Which biaxial strain in the (0001) plane gives Mo2Te3S (P3m1) the wanted density

For Mo2Te3S (P3m1), we vary the biaxial strain in the (0001) plane and calculate the density with rev-vdW-DF2 in VASP until it meets 7.451 g/cm³, within 0.020 g/cm³. The available runs cover -2, -1, 0, +1 and +2 % and no other settings.

We start at 0 % and obtain 7.231 g/cm³. The value so far is too low. Since stretching a crystal usually lowers its density, the search moves to -1 %, which gives 7.344 g/cm³. The last two runs, joined by a straight line, point to roughly -1.9 %. At -2 %, the nearest available setting, the result is 7.457 g/cm³. With the result inside the tolerance around the target of 7.451 g/cm³, the search finishes after three runs.